We sought the biaxial strain in the (100) plane at which the band gap of Si2GeN4 (P2_1/m) reaches 3.338 eV, within 0.010 eV, using PBEsol calculations in Quantum ESPRESSO. The crystal structures used in these calculations had previously been relaxed at the PBE level. Runs can be carried out only at -0.5, 0, +0.5 and +1 %, with no intermediate settings.

The search starts at 0 % with a result of 3.443 eV.
As the value exceeds the target and one run alone gives no indication of direction, we tried -0.5 % next and obtained 3.535 eV.
According to a linear estimate from the last two runs, the target is reached at about +0.57 %. At +0.5 %, the closest available setting, we find 3.345 eV.
The value is within the tolerance, which ends the search.